Finding the share of Hf replaced by Zr that gives Hf2Si3Ge (C2) a chosen density

At what share of Hf replaced by Zr does the density of Hf2Si3Ge (C2) reach 6.318 g/cm³, to within 0.200 g/cm³? We answer this with calculations using PBEsol in GPAW. The choice is restricted to 0, 25, 50, 75 and 100 %, since these are the only settings at which a run can be made.

Starting at 100 %, we find 5.678 g/cm³. An extreme setting was used first, and it produced a value below what we want. The search can only go one way from there. The next run, with 50 %, gives 7.215 g/cm³.

A linear estimate from the last two runs puts the target near 79 %. The nearest setting we can use is 75 %, and it gives 6.443 g/cm³. The search is finished, since this value is close enough to 6.318 g/cm³. It took three runs.